The question for CaMnSO2 (P4/mmm) is at which pressure its volume per atom reaches 12.38 Å³, within 0.02 Å³. We answer it with LDA calculations in VASP 6.6.1. For this study, runs are limited to 0, 2, 4 and 6 GPa, with nothing in between.

Starting point: 0 GPa, which gives 12.71 Å³.

So far the result is too high. We know that pressure lowers the volume per atom, so that points to 4 GPa as the next setting. It gives 12.37 Å³. The search ends here, since this is within the tolerance. Total: two runs.